# Search among crystals that contain lead for a given effective hole mass

Goal: find one of 15 crystals that contain lead with an effective hole mass of 1.356 mₑ, within 0.040 mₑ. Candidates are calculated one by one with PBE in the unnamed code.

Earlier calculations give the minimum direct gap of every candidate. The values are listed below.

| candidate | structure | minimum direct gap (eV) |
|---|---|---|
| SrY4PbO8 | Amm2 | 3.20 |
| YTaPb2O6 | Amm2 | 3.16 |
| Mg2Pb2TeSe3 | P3m1 | 1.81 |
| HfPbO3 | I4/m | 2.47 |
| CaTi2PbSeO5 | Amm2 | 1.17 |
| SiPb2N2Cl2 | C2/m | 2.58 |
| Pb6TeSe4S | P-6m2 | 0.89 |
| MgPbS2 | P3m1 | 1.78 |
| GePb3TeSe3 | Cm | 0.24 |
| Pb2BrClF2 | P4mm | 3.02 |
| SnPb4Te2Se3 | R3m | 0.43 |
| ZrTi2Pb3O9 | Cmm2 | 2.92 |
| ZnPbTeSe | P3m1 | 0.94 |
| TaNbAl2Pb4O12 | I4/mmm | 1.24 |
| Hg2Pb2SeS3 | R3m | 0.75 |

The search relies on a rule for crystals that contain lead. From earlier results, those with a larger minimum direct gap mostly show a larger effective hole mass.

First candidate: Pb6TeSe4S. Result: 0.381 mₑ. This is too low. So a crystal with a larger minimum direct gap is next: Pb2BrClF2, with 3.02 eV. It gives 1.365 mₑ. This is the crystal the search looked for.